**Adjusting biaxial strain in the (001) plane to reach a target volume per atom in SrSnO3 (I4/mcm)**

Using N12 in VASP, runs on SrSnO3 (I4/mcm) are made at several values of biaxial strain in the (001) plane until the volume per atom comes to 13.486 Å³, within 0.060 Å³. Only the settings -3, -1.5, 0, +1.5 and +3 % were available for the calculations.

The series began at 0 %, with a result of 13.107 Å³. It is known that stretching a crystal usually gives it more volume. As the present value is too low, the search moved to +3 %, which gave 13.658 Å³.

A straight line through the last two runs reaches the target at about +2.1 %. The nearest available setting, +1.5 %, gave 13.376 Å³. The target of 13.486 Å³ is bracketed by the results for +1.5 % and +3 %, which are neighbours among the available settings. Both miss the tolerance, so no setting is accepted. The result for +1.5 % is the closest, at 13.376 Å³. By linear interpolation the target would be reached at about +2.1 %.